Let's find a crystal among 9 point defects in crystals that contain lanthanum whose substitution energy is 5.54 eV, within 0.20 eV. We run the unnamed code with HSE06 on one candidate at a time.

Here is the change in volume per atom for each candidate, known from earlier calculations:

```
candidate     crystal structure                      defect  change in volume (%)
La2Zn2SbAsO2               P4mm  Cd-doped, cell of 32 atoms                   1.1
La2CuO4                  I4/mmm   P-doped, cell of 35 atoms                   5.4
LiLa2FeO6                   R-3  Ir-doped, cell of 40 atoms                   2.1
La2MgZn3Al4               P-4m2  Hg-doped, cell of 30 atoms                   1.1
LaNiAuSn2                  Cmme  Sb-doped, cell of 30 atoms                   0.0
La2O3                     P-3m1  Eu-doped, cell of 45 atoms                  -0.7
La2MgHfO6                P2_1/c   N-doped, cell of 40 atoms                   0.5
La3SnO3                    C2/m  As-doped, cell of 28 atoms                   3.7
LaGa2PtIr                  Cmme  Sn-doped, cell of 30 atoms                   1.3
```

We can use a trend from earlier results: among point defects in crystals that contain lanthanum, the change in volume per atom and the substitution energy mostly rise together. So when the substitution energy should be higher, we pick a candidate whose change in volume per atom is larger.

1. We start with Cd-doped La2Zn2SbAsO2, and its substitution energy comes out as 0.34 eV.
2. With the value below the target, P-doped La2CuO4 is tried next for its larger change in volume per atom of 5.4 %. The result is 5.67 eV.

This result is close enough to 5.54 eV, which makes it the crystal we were after.